Search over strain along [111] under uniaxial stress for the target uniaxial stress of CdS (zinc blende)

At which strain along [111] under uniaxial stress does the uniaxial stress of CdS (zinc blende) reach -1.549 GPa, within 0.200 GPa? We answer this with Stillinger-Weber calculations in LAMMPS. Only the settings -1.5, -0.75, +0.75 and +1.5 % are available for runs.

Starting at +1.5 %, the calculation gives 1.654 GPa. The current result is too high, and more stretching needs more tensile stress. The next run therefore uses +0.75 % and yields 0.833 GPa. The last two runs, joined by a straight line, point to roughly -1.43 %. At -1.5 %, the nearest available setting, the result is -1.684 GPa. This lies within the tolerance of the target, so the search ends here.